This memo describes a search among 9 point defects in crystals that contain iodine for a crystal whose substitution energy is 1.66 eV, within 0.10 eV. Each candidate is calculated in turn with rev-vdW-DF2 in VASP. Earlier calculations give the distance to the site's neighbours of each candidate, as listed below.

<table>
<tr><th>candidate</th><th>crystal structure</th><th>defect</th><th>mean distance to neighbours (Å)</th></tr>
<tr><td>BiSeI</td><td>Pnma</td><td>Te-doped, cell of 24 atoms</td><td>3.15</td></tr>
<tr><td>SbSeI</td><td>P2_1/c</td><td>As-doped, cell of 36 atoms</td><td>2.75</td></tr>
<tr><td>SbSI</td><td>Pnma</td><td>Te-doped, cell of 24 atoms</td><td>3.02</td></tr>
<tr><td>BiSI</td><td>Pnma</td><td>Hf-doped, cell of 24 atoms</td><td>2.44</td></tr>
<tr><td>SbI3</td><td>R-3</td><td>Pb-doped, cell of 32 atoms</td><td>3.18</td></tr>
<tr><td>MoPI</td><td>P6_3mc</td><td>Te-doped, cell of 24 atoms</td><td>2.75</td></tr>
<tr><td>FeI2</td><td>CdI2 type</td><td>In-doped, cell of 24 atoms</td><td>2.94</td></tr>
<tr><td>BiI</td><td>C2/m</td><td>Cl-doped, cell of 24 atoms</td><td>2.83</td></tr>
<tr><td>InI</td><td>Cmcm</td><td>Te-doped, cell of 24 atoms</td><td>3.16</td></tr>
</table>

The selection is guided by a trend seen in earlier results for point defects in crystals that contain iodine: a larger distance to the site's neighbours mostly comes with a higher substitution energy.

The first candidate is In-doped FeI2, and its substitution energy comes out at -0.94 eV. This is too low, so the next candidate has a larger distance to the site's neighbours: Te-doped InI, whose distance to the site's neighbours is 3.16 Å. It gives 1.59 eV. The result lies within the tolerance, which makes this the crystal the search set out to find.